This search looks among 12 crystals that contain copper for a maximum zone-centre phonon frequency without LO shift of 252.33 cm⁻¹ within 20.00 cm⁻¹. Candidates are taken one by one, and each is calculated with WC in SIESTA 5.4.2. The table below gives the volume per atom for each candidate, taken from earlier calculations.

```
candidate          volume per atom (Å³)
CdCuS2 (C2/m)                    18.436
CsCu2F3 (Cmcm)                   16.369
Al2InCuO4 (P-6m2)                10.937
VCu3Te4 (P-43m)                  24.229
Cu2AuAsS4 (P-42m)                19.648
CaGaCuP2 (I-4m2)                 17.763
NaCuAs (P6_3/mmc)                20.112
Li2CuSb (F-43m)                  15.626
TlCuTe2 (P-4m2)                  31.627
LaCuO2 (R-3m)                    17.702
BaCuTeF (P4/nmm)                 21.800
LaInCu2 (Heusler)                19.286
```

We can use a trend from earlier results for crystals that contain copper: those with a larger volume per atom mostly show a lower maximum zone-centre phonon frequency without LO shift.

We start with CsCu2F3, which gives 468.41 cm⁻¹. The result lies above the target, so we pick BaCuTeF, whose volume per atom of 21.800 Å³ is larger. Its result is 258.57 cm⁻¹. So BaCuTeF is the crystal we were looking for, with a result of 258.57 cm⁻¹.